Dependence of the density of HfSnSe2S2 (Cm) on biaxial strain in the (001) plane

The target is a density of 5.844 g/cm³ for HfSnSe2S2 (Cm), within 0.010 g/cm³. The corresponding biaxial strain in the (001) plane is located by a sequence of PBEsol calculations in VASP 6.6.1. Calculations can be carried out only at 0, +0.8, +1.6 and +2.4 %.

At 0 %, the first calculation yields 5.911 g/cm³. The current value is too high. It is known that stretching a crystal usually lowers its density. The search therefore moves to +0.8 %, which yields 5.846 g/cm³. This value meets the target of 5.844 g/cm³ within the tolerance, and no further run is needed.